For Y2InN3 (P-3m1), the question is which strain along [0001] under uniaxial stress gives a minimum direct gap of 0.74 eV, to within 0.01 eV. It is answered with LDA calculations in Quantum ESPRESSO. Calculations are restricted to -2, -1, 0, +1 and +2 %, with no values in between.

A first run at 0 % yields 0.77 eV.
This is too high, and one run does not show which way to move, so a second run is made at −2 %. It gives 0.84 eV.
By a linear estimate the target lies at about +0.9 %. The nearest setting is +1 %, and it returns 0.73 eV.
That meets the target of 0.74 eV within the tolerance, and the search stops after three runs.